**MnFeNiPt (Pmmm): finding the strain along [100] under uniaxial stress that gives a chosen maximum atomic spin moment**

Which strain along [100] under uniaxial stress puts the maximum atomic spin moment of MnFeNiPt (Pmmm) at 3.29 μB, within 0.01 μB? Calculations with PBE in VASP settle it. Runs are only available at -3, -1.5, 0, +1.5 and +3 %.

A first run at 0 % gives 3.34 μB. Too high. With one point the direction is unclear, so a second run at +3 % gives 3.29 μB. That meets the target: +3 % gives 3.29 μB, against 3.29 μB, after two runs.